The goal is a minimum direct gap of 2.11 eV, within 0.05 eV, among 9 crystals that contain gallium. We calculate candidates one by one with WC in SIESTA. A relaxation with PBE provides the crystal structures for these calculations. The following table gives the mean atomic mass, known in advance, for each candidate.

| candidate | mean atomic mass (u) |
|---|---|
| Al2Ga3N5 (I-4m2) | 33.32 |
| YSc3GaN5 (R3m) | 36.35 |
| Ba2TaGaO6 (P4/mmm) | 62.13 |
| Ga3AlN4 (C2/m) | 36.52 |
| Al2GaPN2 (P2_1) | 30.45 |
| Al3Ga3AsP5 (Pmm2) | 43.33 |
| GaAlN2 (Pmn2_1) | 31.18 |
| AlGa5N6 (P31m) | 38.30 |
| AlGaInP3 (Cm) | 50.74 |

The choice of candidates follows earlier results for crystals that contain gallium, in which those with a higher mean atomic mass mostly show a smaller minimum direct gap. We begin with Al2GaPN2 and obtain a minimum direct gap of 2.59 eV. The result is too high. Next comes AlGa5N6, whose mean atomic mass is higher at 38.30 u, and it yields 2.11 eV. The search therefore ends with this crystal as the one we are looking for.